We next determine the strain along [11-20] under uniaxial stress that gives Si5GeSn2 (P3m1) a uniaxial stress of -1.3 GPa, within 0.1 GPa, through a series of r2SCAN calculations in VASP. Runs are available at -1, -0.5, +0.5 and +1 % and at no other settings.

At +1 %, the starting point, the result is 1.2 GPa. The value so far is too high. Since more stretching needs more tensile stress, the next run moved to -0.5 %, which gave -0.6 GPa. From a straight line through the last pair of results, the target should be reached near -1.08 %. The nearest setting available to us is -1 %, and it yields -1.3 GPa. The result falls within the tolerance, so this setting is the one we keep.